### Search among crystals of space group Cm for a given Young's modulus

We search 10 crystals of space group Cm for a Young's modulus of 95 GPa, within 6 GPa. One candidate is calculated at a time, with HSE06 in the unnamed plane-wave code. The table lists the formation energy of each candidate from earlier calculations.

<table>
<tr><th>candidate</th><th>formation energy (eV/atom)</th></tr>
<tr><td>ZnGaCuS3</td><td>-0.7942</td></tr>
<tr><td>AlB2SbAsP</td><td>-0.0130</td></tr>
<tr><td>Al2B4Sb2AsP3</td><td>-0.0653</td></tr>
<tr><td>Mg2Cd2Te3S</td><td>-0.8973</td></tr>
<tr><td>Mg2Cd2TeS3</td><td>-1.0545</td></tr>
<tr><td>Zn3Be3TeSe5</td><td>-0.7671</td></tr>
<tr><td>BaSr3CaO5</td><td>-2.7223</td></tr>
<tr><td>Zr4Si3Ge5</td><td>-0.6673</td></tr>
<tr><td>GaCdCuS3</td><td>-0.7144</td></tr>
<tr><td>Al2B4Sb2As3P</td><td>-0.0111</td></tr>
</table>

For crystals of space group Cm, earlier results link the two properties. Those with a higher formation energy mostly have a higher Young's modulus. The next candidate is chosen on this basis. The search begins with Al2B4Sb2AsP3, which gives 195 GPa. This is too high. So a crystal with a lower formation energy is next: Mg2Cd2TeS3, with -1.0545 eV/atom. It gives 49 GPa. Linear estimate: a formation energy of about -0.7428 eV/atom. Nearest remaining candidate: Zn3Be3TeSe5 (-0.7671 eV/atom). Result: 92 GPa. Result: Zn3Be3TeSe5, with 92 GPa. This meets the target of 95 GPa.